The hunt through crystals of four elements for a given elastic constant C11

One by one, 12 crystals of four elements can be calculated with PBE in VASP. The question is which of them has an elastic constant C11 of 106.95 GPa, within 9.00 GPa.

Earlier calculations give the mean nearest-neighbour distance of each candidate, as listed below.

```
candidate           mean nearest-neighbour distance (Å)
CsRbSnI6 (F-43m)                                  3.201
Rb3K3Ag2O2 (P-4m2)                                2.975
Al2GaSbAs2 (I-4m2)                                2.534
CsHgIBr2 (P4/mmm)                                 3.136
InBSbAs (R3m)                                     2.323
NiCuAgSn (F-43m)                                  2.717
Zn2Hg2SeS3 (P3m1)                                 2.447
CaZn6CdS8 (P-42m)                                 2.408
Zn4CdTe2S3 (R3m)                                  2.433
AlB2PN2 (I-4m2)                                   1.778
BaSn2PbO6 (P4/mmm)                                2.244
HgSiAsN (P3m1)                                    2.039
```

Among crystals of four elements, a larger mean nearest-neighbour distance has mostly gone with a lower elastic constant C11 in earlier results, and the search uses this to pick candidates.

The first candidate is Zn4CdTe2S3, with an elastic constant C11 of 84.06 GPa.

Since the result is too low, the search turns to InBSbAs, whose mean nearest-neighbour distance is smaller at 2.323 Å. Its result is 106.43 GPa.

This crystal meets the target, and the search stops here.